The question is at which biaxial strain in the (0001) plane the density of LiNbO2 (P6_3/mmc) comes to 5.55 g/cm³ to within 0.01 g/cm³. It is answered by calculations with PBE in VASP 6.6.1. The protocol allows calculations at -0.5, 0, +0.5 and +1 % and at no intermediate or further settings.

At 0 % the first result is 5.64 g/cm³. At this stage the result is too high, and stretching a crystal usually lowers its density. Setting +0.5 % is therefore run next. It gives 5.59 g/cm³. Drawing a straight line through the two latest results puts the target near +0.90 %, so the next run is at +1 %. It gives 5.55 g/cm³. This meets the target of 5.55 g/cm³ within the tolerance, and the search stops here.